Finding the pressure that gives VCrSe4 (Imma) a chosen lattice parameter b

This search looks for the pressure that gives VCrSe4 (Imma) a lattice parameter b of 7.276 Å, to within 0.005 Å. Each run is a PBE calculation in the unnamed code. Calculations are available only at 0, 0.5, 1 and 2 GPa.

The first run is made at 0 GPa. The result is 7.334 Å. The result so far was too high. Since pressure usually shortens the lattice parameters, the next run used 0.5 GPa. It gave 7.303 Å. A straight line through the last two runs reaches the target at about 0.94 GPa. The nearest available setting is 1 GPa. It gives 7.274 Å. The result lies within the tolerance. No further runs were needed.